Among 13 crystals that contain aluminium, one is to be found whose band gap equals 0.82 eV within a tolerance of 0.10 eV. The candidates are calculated one after another, with revPBE in PySCF 2.15.1. The calculations were performed on structures previously relaxed with PBEsol. The search is guided by the mean atomic mass, which is known for each candidate and given in the table below.

| candidate | structure | mean atomic mass (u) |
|---|---|---|
| AlAs | zinc blende | 51.0 |
| Al3Ga3AsP5 | P3m1 | 43.3 |
| GaAlAs2 | R3m | 61.6 |
| InAlSb2 | P-4m2 | 96.3 |
| Al3InAs3P | Pm | 56.4 |
| ScAl3N4 | P3m1 | 22.7 |
| TiNbAlMo | F-43m | 65.9 |
| Sc5AlN6 | P-6m2 | 28.0 |
| Al2GaSb3 | P3m1 | 81.5 |
| LaAl2 | cubic Laves | 64.3 |
| AlIn5N6 | P3m1 | 57.1 |
| AlIn3As3P | Pm | 78.4 |
| AlGaO3 | Cm | 28.9 |

Earlier results for crystals that contain aluminium show a tendency for a higher mean atomic mass to go with a smaller band gap, and this tendency guides the search.

The search is begun with Al3InAs3P, for which 1.44 eV is obtained. A value above the target calls for a crystal with a higher mean atomic mass. The choice falls on TiNbAlMo (65.9 u), which yields 0.00 eV. Drawing a straight line through the two most recent results places the target near a mean atomic mass of 60.5 u. The candidate closest to this is GaAlAs2 (61.6 u), which yields 0.89 eV. This crystal is therefore the one sought, and the search is ended.